### Search among crystals of two elements for a target electronic permittivity

Among 12 crystals of two elements, one with an electronic permittivity of 5.95 (tolerance 0.30) is sought. Each candidate is calculated in turn at the r2SCAN+D4 level in the unnamed plane-wave code. Values of minimum direct gap for each candidate, from earlier calculations, are listed below.

```
candidate,minimum direct gap (eV)
In2Te5 (I4/m),1.3
SiC (wurtzite),4.5
CaF2 (fluorite),8.3
CdF2 (fluorite),4.3
InSe (Pnnm),1.6
Si3N4 (Fd-3m),4.1
AlAs (zinc blende),2.7
CaI2 (Pnnm),3.9
Li2O (antifluorite),6.3
BN (wurtzite),9.0
SiO2 (P4_2/mnm),6.6
RbCl (rock salt),5.6
```

Earlier results show that electronic permittivities of crystals of two elements mostly fall as their minimum direct gaps rise. The choice of candidates follows this.

1. For Li2O, the first candidate, the calculated electronic permittivity is 2.73.
2. Below target. Next is CaI2, with a smaller minimum direct gap (3.9 eV). Result: 3.60.
3. Too low. Moving to a smaller minimum direct gap, the next run is InSe (minimum direct gap 1.6 eV), with a result of 10.27.
4. The linear estimate is a minimum direct gap of about 3.1 eV. Among the candidates not yet calculated, AlAs is closest with 2.7 eV. It gives 8.17.

The four runs completed do not yield the wanted crystal. Taken together with the search rule, they bound its minimum direct gap between 2.7 eV and 3.9 eV. None of the candidates not yet computed has a minimum direct gap in that interval, so the search stops here. The closest result was AlAs's, at 8.17.